For Y2AlGa2InN6 (P1), the question was at which strain along [001] under uniaxial stress its minimum direct gap would equal 2.34 eV, to within 0.01 eV. Runs with LDA in VASP 6.6.1 were made to answer it. The calculations were restricted to the settings -1.5, -0.75, 0, +0.75 and +1.5 %, and no other values were accessible.

The first run, at 0 %, gave 2.42 eV.

The value lay above the target, but one run did not indicate the direction of change. A second run at +0.75 % gave 2.38 eV.

Drawing a straight line through the last two results placed the target near +1.50 %. The closest setting available was +1.5 %, and it gave 2.34 eV.

The search was therefore finished, having reached 2.34 eV within the tolerance.

The runs were recorded as follows, listed in the order of execution.

| strain (%) | minimum direct gap (eV) |
|---|---|
| 0 | 2.42 |
| 0.75 | 2.38 |
| 1.5 | 2.34 |